We looked for the biaxial strain in the (001) plane that brings the strain normal to the plane of BaCaTi2O6 (Fm-3m) to -1.59 %, with a tolerance of 0.20 %, using PET-OMat-S+D3(BJ) in UPET. Our choice was restricted to the settings we could actually run, which were -2.4, -1.2, +1.2 and +2.4 %.

The first run, at +1.2 %, gives -0.75 %. So far the value is too high. We know that a crystal that is stretched in a plane usually gets thinner across it, so the next step was +2.4 %, which gave -1.46 %. This is close enough to -1.59 %, and we are done after two runs.